# Ba2TiVS6 (P-3m1): finding the biaxial strain in the (0001) plane that gives the wanted volume per atom

At what biaxial strain in the (0001) plane does the volume per atom of Ba2TiVS6 (P-3m1) reach 22.236 Å³, within 0.070 Å³? We answer this with PBE calculations in VASP 6.6.1. The calculations can be done at -2, -1, 0, +1 and +2 %. No other settings are available.

The first try is at +2 %, and it gives 23.341 Å³. With the value too high, we look to what we know: stretching a crystal usually gives it more volume. This points to +1 %, which gives 22.959 Å³.

A straight line through the last two runs reaches the target at about -0.9 %. The nearest available setting is -1 %. It gives 22.213 Å³. That falls within the tolerance. We are done after three runs.